At what pressure does the mean nearest-neighbour distance of GeSn5C4 (R3m) reach 2.2411 Å within 0.0030 Å? Runs with SevenNet-0 in SevenNet settle this. Calculations are available only at 0, 2.5, 5 and 10 GPa, so the answer must be chosen from these settings.

Starting at 0 GPa gives 2.2603 Å. Because pressure usually brings the atoms closer together, a value that is too high calls for a move to 5 GPa. That setting gives 2.2261 Å. The last two points, joined by a straight line, meet the target at roughly 2.8 GPa. The closest available setting is 2.5 GPa, with a result of 2.2432 Å. This meets the target of 2.2411 Å within the tolerance, and no further runs are needed.